We search 9 crystals that contain oxygen for a crystal with a Young's modulus of 34.3 GPa, accepting deviations up to 5.0 GPa. Each candidate is calculated separately with SevenNet-0 in SevenNet 0.13.0.

The following table lists the formation energy of each candidate, as known from earlier calculations.

| candidate | structure | formation energy (eV/atom) |
|---|---|---|
| ZrTiNbO6 | P3m1 | -2.835 |
| MgCdCu2O4 | P3m1 | -1.102 |
| SnSiO4 | I-4 | -2.096 |
| Rb2Al2BiSbO7 | P3m1 | -2.131 |
| ScAlAg2O4 | P-3m1 | -2.098 |
| MgBi2O6 | P-42_1m | -1.195 |
| Sr2ZrNbO6 | C2/m | -3.004 |
| SnPbB2O6 | R-3 | -2.027 |
| K2Si2Sn2O7 | P-3m1 | -2.252 |

For crystals that contain oxygen, earlier results indicate that a higher formation energy mostly comes with a lower Young's modulus, so the next candidate is picked accordingly.

We begin with SnPbB2O6, and the calculation gives 106.6 GPa.

To bring the value down toward the target, a crystal with a higher formation energy is chosen next: MgBi2O6, at -1.195 eV/atom, which gives 115.0 GPa.

The result for MgBi2O6 moved away from the target, contrary to the rule of thumb, so the formation energy is evidently not the only factor. The search continues nonetheless. To bring the value down toward the target, a crystal with a higher formation energy is chosen next: MgCdCu2O4, at -1.102 eV/atom, which gives 35.2 GPa.

Since the value falls inside the tolerance, the search ends here with this crystal as the one sought.